Using VASP and PBE, we sought the biaxial strain in the (11-20) plane at which the mean nearest-neighbour distance of Al4C3 (R-3m) comes to 2.008 Å, with a tolerance of 0.002 Å. The possible settings are 0, +1.2, +2.4 and +3.6 %, and no others.

A first calculation at 0 % yields 1.974 Å. With the value too low and given that stretching a crystal usually moves its atoms apart, the search continues at +2.4 %: 1.997 Å.

A straight line through the last two runs reaches the target near +3.5 %. The nearest available setting, +3.6 %, gives 2.009 Å. That matches 2.008 Å within tolerance, so the search stops here, after three runs.